This page records a search for the biaxial strain in the (0001) plane that gives MgCdTeS (P3m1) a minimum direct gap of 0.546 eV, within 0.006 eV. All runs were made with PBEsol in FLEUR MaX-R8.1. Runs can be performed at the following settings only: -3.6, -2.4, -1.2 and 0 %.

A starting run at 0 % yields 0.570 eV. Too high a value was returned by the first run, made at an extreme setting. This left settings on a single side, of which -2.4 % was taken next. It gave 0.502 eV. Linear estimation from the last two runs points to about -0.8 %, so -1.2 % is used as the nearest setting. This yields 0.543 eV. The result lies close enough to the target, and no further runs are needed. In total, three runs were made.